The volume per atom of Re (hcp) is to be brought to 14.362 Å³, within 0.030 Å³, by adjusting the pressure. Each run is an r2SCAN calculation in GPAW. Runs can be performed only at 0, 5, 10 and 15 GPa.

The search begins at 0 GPa, which gives 14.611 Å³.

The last value was too high, and pressure lowers the volume per atom. Accordingly, 10 GPa is tried next and yields 14.253 Å³.

A straight line through the last two runs reaches the target at about 7.0 GPa. The nearest available setting, 5 GPa, gives 14.426 Å³.

Between the adjacent settings 5 GPa and 10 GPa the result passes through the target of 14.362 Å³, but neither value is within the tolerance. The best available is 5 GPa, at 14.426 Å³. By linear interpolation the target would be reached at about 6.8 GPa.